The target is a surface energy of 0.64 J/m², within 0.02 J/m². The candidates are 12 films with (10-10) faces that contain antimony. One candidate at a time is calculated with PBE in VASP 6.6.1.

Earlier calculations give the mean nearest-neighbour distance of each candidate. The table lists these values.

| candidate | crystal structure | film | mean nearest-neighbour distance (Å) |
|---|---|---|---|
| InSb(10-10) | wurtzite | 12.1 Å | 2.844 |
| PtSb(10-10) | NiAs type | 3.7 Å | 2.721 |
| Al3Ga3Sb3As2P(10-10) | P31m | 6.3 Å | 2.498 |
| LiZnSb(10-10) | P6_3mc | 3.9 Å | 2.598 |
| HfNi2Sb(10-10) | P6_3/mmc | 7.3 Å | 2.451 |
| Al3Ga2InSb6(10-10) | P31m | 13.3 Å | 2.690 |
| PtSb2(10-10) | P-3m1 | 13.8 Å | 2.667 |
| AlSb(10-10) | wurtzite | 11.4 Å | 2.666 |
| TiCuSb(10-10) | P6_3/mmc | 7.8 Å | 2.666 |
| CuAuSb2(10-10) | P-3m1 | 3.8 Å | 2.667 |
| PdSb(10-10) | NiAs type | 14.3 Å | 2.735 |
| NiSb(10-10) | NiAs type | 13.7 Å | 2.567 |

For films with (10-10) faces that contain antimony, the mean nearest-neighbour distance and the surface energy tend to move in opposite directions. A larger mean nearest-neighbour distance usually means a lower surface energy. The search uses this pattern.

For NiSb(10-10), the first candidate, the surface energy is 0.78 J/m².

This is above the target. The next candidate should have a larger mean nearest-neighbour distance. The choice is AlSb(10-10) (2.666 Å), which gives 0.47 J/m².

The linear estimate from the last two results is a mean nearest-neighbour distance of roughly 2.612 Å. LiZnSb(10-10), with 2.598 Å, is the closest of those left, and its result is 0.63 J/m².

With this result the search is complete after three runs. This crystal is the answer.